# Finding the strain along [0001] under uniaxial stress at which Ru (hcp) reaches a target density

I looked for the strain along [0001] under uniaxial stress that brings the density of Ru (hcp) to 12.27 g/cm³, within 0.01 g/cm³, using optB88-vdW in VASP 6.6.1 and trying one setting after another. Bear in mind that the calculations can be set up at -2, -1, 0, +1 and +2 % and at no other settings.

The first setting was 0 %, with a result of 12.17 g/cm³. Since the value was too low and stretching a crystal usually lowers its density, the sensible next step was −1 %. It gave 12.23 g/cm³. The last two runs, joined by a straight line, point to about −1.7 %. I ran the nearest setting available, −2 %, which came out at 12.29 g/cm³. No setting reached the target in the end. −2 % and −1 % are neighbours among the available settings, and 12.27 g/cm³ lies between their results, yet neither result falls within the tolerance. The closer of the two is −2 %, with 12.29 g/cm³, and a straight line between them reaches the target at about −1.7 %.